Which of 14 crystals of space group Amm2 that contain germanium reaches a maximum zone-centre phonon frequency without LO shift of 261 cm⁻¹, within 20 cm⁻¹? PBEsol calculations in VASP 6.6.1 test one candidate at a time. Earlier calculations give the mean nearest-neighbour distance of each candidate:

```
candidate	mean nearest-neighbour distance (Å)
GeSnO3	1.967
Si5Ge3	2.373
TiTaGe2	2.699
W2Si3Ge	2.608
La2SiGe	2.844
PdPtGe	2.503
HfTiGe2O6	1.901
ZrGePb2O6	1.988
Ca2ZrGeO6	1.964
Zr3GeO8	1.965
Ba2ZrGeO6	2.090
BaGeO3	1.964
TiGeO3	1.854
Si7Ge	2.357
```

Earlier results for crystals of space group Amm2 that contain germanium show that a larger mean nearest-neighbour distance mostly goes with a lower maximum zone-centre phonon frequency without LO shift, which guides the choice.

The search starts with BaGeO3, which gives 704 cm⁻¹. This is too high. The next candidate should have a larger mean nearest-neighbour distance. W2Si3Ge, at 2.608 Å, gives 421 cm⁻¹. To come down, the next choice is La2SiGe, whose mean nearest-neighbour distance of 2.844 Å is larger. It gives 262 cm⁻¹. This is the crystal that was wanted, and the search ends.